The search covers 10 crystals of space group R3m and seeks a band gap of 1.0 eV, within 0.1 eV. Each step is one HSE06 calculation in VASP. Relaxation of the structures was done first, with PBE+D3(BJ). For all candidates, the mean atomic mass is already available:

\begin{tabular}{lr}
\hline
candidate & mean atomic mass (u) \\
\hline
AlAuPCl & 72.6 \\
Bi2Sb2Te2Se3S & 118.6 \\
MoTeSe & 100.8 \\
Be2PI & 44.0 \\
BiSb3Te5S & 124.4 \\
Mg2AsI & 62.6 \\
InTe & 121.2 \\
Cd2AsI & 106.7 \\
AlInPCl & 52.1 \\
CeZrS2O2 & 54.6 \\
\hline
\end{tabular}

The choice uses a trend from earlier results for crystals of space group R3m: where the mean atomic mass is higher, the band gap is mostly smaller.

Starting with CeZrS2O2, the calculation gives 2.2 eV. The value exceeds the target, so the choice moves to a higher mean atomic mass. Cd2AsI (106.7 u) gives 0.5 eV. By a straight line through the last two points, the target lies near a mean atomic mass of 91.4 u. MoTeSe, with 100.8 u, comes closest and gives 1.0 eV. The search is over: this is the crystal sought. Total: three runs.